For ZrCoBi (half-Heusler), we search for the strain along [110] under uniaxial stress that brings the uniaxial stress to 2.31 GPa, within 0.20 GPa. Each run uses r2SCAN in VASP. Only the settings -1.5, -0.75, +0.75 and +1.5 % are available for a run, and the search stays within them.

At +0.75 %, the first calculation yields 1.22 GPa.

The current result is too low. Since more stretching needs more tensile stress, the next run moves to +1.5 %, which gives 2.40 GPa. This lies within the tolerance, so the search stops after two runs.